In this search, the setting that changes is the strain along [010] under uniaxial stress, and the goal is a volume per atom of 21.51 Å³ for Ag2GeS3 (Cmc2_1), within 0.01 Å³. All runs use PBEsol in GPAW. It helps to keep in mind that the calculations cover just -3.6, -2.4, -1.2 and 0 %, and nothing beyond these settings.

Starting at 0 %, the calculation returns 21.63 Å³. The value so far is too high. Since stretching a crystal usually gives it more volume, the next setting to try is −2.4 %, on the side this points to. It gives 21.51 Å³. The target of 21.51 Å³ has now been reached closely enough, and the search finishes after two runs.